**Share of S replaced by O and the volume per atom of KS (P-62m): locating a target value**

We want the volume per atom of KS (P-62m) to be 26.8 Å³, within 0.6 Å³. The question is which share of S replaced by O gives this. Calculations with SevenNet-l3i5 in SevenNet 0.13.0 answer it. Only the following settings can be computed: 0, 33.3, 66.7, 83.3 and 100 %.

We start at 66.7 %. The result is 23.3 Å³. The value falls short of the target. A second point is needed to see the trend. At 33.3 % we get 27.0 Å³. The result lies within the tolerance. We are done after two runs. If we interpolate between the runs, the value 26.8 Å³ lies at about 35.1 %.